## Al2SbAs (R3m): matching a target volume per atom by adjusting the share of Sb replaced by P

We want to find the share of Sb replaced by P that brings the volume per atom of Al2SbAs (R3m) to 21.8 Å³, give or take 0.2 Å³, using PBEsol in GPAW. Runs can be done at 0, 33.3, 66.7 and 100 %, but not at any setting in between or beyond.

A first calculation at 33.3 % yields 24.4 Å³.

We are above the target, and with only one run we cannot say which way to go. Trying 66.7 % gives 23.0 Å³.

From a straight line through the two latest results, the target should be reached at about 95 %. Running at 100 %, the nearest option, gives 21.7 Å³.

That meets the target of 21.8 Å³. The search is complete after three runs.